Among 12 crystals of space group Pm-3m I want to find one with a maximum zone-centre phonon frequency without LO shift of 333 cm⁻¹, within 40 cm⁻¹. The maximum zone-centre phonon frequency without LO shift is computed with SevenNet-l3i5 in SevenNet 0.13.0 for one candidate after another. What I have to start with is the mean atomic mass of each candidate, listed below.

```
candidate  mean atomic mass (u)
Ta4CN3                       97
Cd3SiO                       76
ZnSn3O4                      61
SrB6                         22
La3GaO                      100
Mn3AlC                       41
VAl3N                        29
LaB6                         29
Mg4N                         22
SiPb3O                      133
V8CoNi3                      54
GaW3C                       127
```

Within crystals of space group Pm-3m, earlier results point to a trend: the mean atomic mass and the maximum zone-centre phonon frequency without LO shift mostly move in opposite directions. I choose the next candidate with this in mind.

My first choice is ZnSn3O4, with a result of 148 cm⁻¹.

The result is too low. The next candidate should have a lower mean atomic mass, so I take Mn3AlC, with 41 u, and obtain 763 cm⁻¹.

From a linear estimate based on the last two results, the target should lie near a mean atomic mass of 55 u. The closest remaining candidate is V8CoNi3 (54 u). It gives 321 cm⁻¹.

That is within the tolerance, so this is the crystal I was looking for.